Searching among crystals of space group I222 for a chosen formation energy

Here we search among 10 crystals of space group I222 for a crystal with a formation energy of -0.58 eV/atom, give or take 0.03 eV/atom. Each candidate is calculated separately with PBEsol in VASP.

The mean nearest-neighbour distance of each candidate is already known from earlier calculations, and the table below lists it.

| candidate | mean nearest-neighbour distance (Å) |
|---|---|
| ZrHf4SnO12 | 1.9335 |
| HfTa4NbSi12 | 2.5730 |
| BaTiAg2Se4 | 2.5542 |
| GaInTe2 | 2.8637 |
| GaTlS2 | 2.5419 |
| AlGaIn2Te4 | 2.8632 |
| KNaAlGaTe4 | 2.8447 |
| GaInSe2 | 2.6592 |
| TaNb3Se16I2 | 2.5175 |
| Li2VSe2 | 2.5032 |

Earlier results for crystals of space group I222 show that those with a larger mean nearest-neighbour distance mostly have a higher formation energy as well, and we can use this to guide our choice.

1. The first candidate is GaInSe2, and the calculation gives a formation energy of -0.40 eV/atom.
2. To bring the value down toward the target, we pick a crystal with a smaller mean nearest-neighbour distance, namely HfTa4NbSi12 with 2.5730 Å. It yields -0.60 eV/atom.

Since this result falls within the tolerance, we have found the crystal that matches -0.58 eV/atom, after two runs.